We searched 9 crystals that contain molybdenum for one with a density of states near the Fermi level of 0.86 states/eV per atom (within 0.04 states/eV per atom). Candidates were calculated one after another with r2SCAN+SOC in the unnamed plane-wave code.

For each candidate, the mean atomic mass was known beforehand:

```
candidate,structure,mean atomic mass (u)
Nb2Mo,I4/mmm,93.92
TiMoSi4,F222,42.69
Hf2Mo,I4/mmm,150.98
NbMo3CN3,P3m1,54.35
V2Mo,I4/mmm,65.94
ZrMo3CN3,P3m1,54.14
MoSiC2,R3m,37.01
RuMo,P-3m1,98.51
Ti2Mo,I4/mmm,63.89
```

For crystals that contain molybdenum, earlier results indicated that the density of states near the Fermi level is mostly higher where the mean atomic mass is higher. The choice was guided by this. The search began with RuMo. Its density of states near the Fermi level was 0.99 states/eV per atom. This was too high, so a crystal with a lower mean atomic mass came next: Nb2Mo, whose mean atomic mass is 93.92 u. It gave 0.88 states/eV per atom. So this was the crystal in question, found after two runs.